For ZrWC2 (Pmm2) I wanted the strain along [001] under uniaxial stress at which the volume per atom reaches 11.551 Å³, within 0.007 Å³. I searched for it with MACE-MPA-0 calculations in MACE. Runs can be done at -3, -2, -1 and 0 % and at no other setting.

My first run was at -1 %. It gave 11.595 Å³.

At this point the result was too high. It is known that stretching a crystal usually gives it more volume, and that told me which side to search on. The next setting was -3 %, with a result of 11.504 Å³.

A linear estimate from the last two runs points to about -2.0 %. I used -2 %, the closest available setting, and it gave 11.548 Å³.

Since this lies within the tolerance, no further runs were needed. The search took three runs in total.